Finding the biaxial strain in the (0001) plane that gives AlN (wurtzite) a set in-plane stress

Which biaxial strain in the (0001) plane gives AlN (wurtzite) an in-plane stress of 8.56 GPa, within 1.00 GPa? Each run is an r2SCAN+rVV10 calculation in VASP 6.6.1. Calculations can be done at -2, -1, +1 and +2 % only.

The first run, at -2 %, gives -10.72 GPa. The last result is too low, and more stretching needs more tensile stress. The next run therefore uses -1 % and gives -5.15 GPa. A straight line through the last two runs reaches the target at about +1.5 %. Nearest available setting: +1 %, giving 4.75 GPa. From a linear estimate, the target lies at about +1.8 %. Running the nearest setting, +2 %: 9.11 GPa. This is within the tolerance, so the search ends.